To identify which of 10 films that contain arsenic reaches an electron affinity of 4.70 eV, within 0.03 eV, the candidates are calculated in turn with PBEsol in VASP 6.6.1. Prior to these calculations, the structures had been relaxed with PBE. For each candidate, the band gap from earlier calculations is shown in the table.

```
candidate        crystal structure    film  band gap (eV)
ZnGeAsP(11-20)                 R3m   8.0 Å            0.2
GaInAs2(11-20)                 R3m   8.4 Å            0.9
Al3AsN2(100)                  Imm2   8.2 Å            1.4
GaInSbAs(11-20)               P3m1   8.7 Å            0.9
Mg2As2O7(110)                 C2/m  15.5 Å            3.2
Al3AsP2(100)                 I-4m2   9.9 Å            0.8
B2SbAs(11-20)                 P3m1   7.1 Å            0.7
As2Te3(100)                   C2/m  20.9 Å            0.5
AlIn4As5(010)                   Cm   8.6 Å            0.9
Ga3AlAs4(010)                   Cm  10.2 Å            1.2
```

Earlier results for films that contain arsenic show that a larger band gap mostly goes with a smaller electron affinity. This is used to guide the choice.

An electron affinity of 4.08 eV is obtained for the first candidate, GaInAs2(11-20). The result falls short of the target, and a candidate with a smaller band gap is therefore chosen, namely As2Te3(100) (0.5 eV). It yields 4.37 eV. This is too low, so a crystal with a smaller band gap is taken next: ZnGeAsP(11-20), with 0.2 eV. It gives 4.72 eV. This crystal is therefore the one sought, and the search is ended.